The task here is to find, among 10 films that contain nickel, a crystal whose maximum atomic spin moment is 0.6 μB within 0.1 μB. Each candidate is calculated in turn with vdW-DF2 in SIESTA. The geometries entering these calculations come from an earlier relaxation with PBEsol. The following table gives the density of states near the Fermi level for each candidate. All values come from earlier calculations.

| candidate | crystal structure | film | DOS within 0.2 eV of the Fermi level (states/eV per atom) |
|---|---|---|---|
| Co3Ni2Ru(11-20) | P3m1 | 7.6 Å | 1.39 |
| Fe2CoNi(110) | Pmmm | 6.1 Å | 1.07 |
| MnNi(110) | CsCl type | 10.1 Å | 0.57 |
| Ni3Au2(0001) | – | 10 Å, Au at the surface | 1.24 |
| Co2Ni(0001) | CdI2 type | 18.0 Å | 1.07 |
| Co4Ni(100) | C2/m | 3.5 Å | 1.31 |
| Ni3Cu2(0001) | – | 10 Å, Cu at the surface | 1.21 |
| MnFe2NiPt2(110) | P4/mmm | 7.6 Å | 0.86 |
| CoNiPd(11-20) | P3m1 | 3.9 Å | 1.37 |
| Fe3Ni2(0001) | R-3m | 8.1 Å | 1.16 |

For films that contain nickel, earlier results indicate that the maximum atomic spin moment is mostly smaller where the density of states near the Fermi level is higher. The choice of candidates follows this trend. The first candidate is MnNi(110). Its maximum atomic spin moment is 3.8 μB. This is too high, so the next candidate should have a higher density of states near the Fermi level. We take Ni3Au2(0001), with a density of states near the Fermi level of 1.24 states/eV per atom, and obtain 0.7 μB. This crystal therefore meets the target of 0.6 μB within the tolerance, and the search ends after two runs.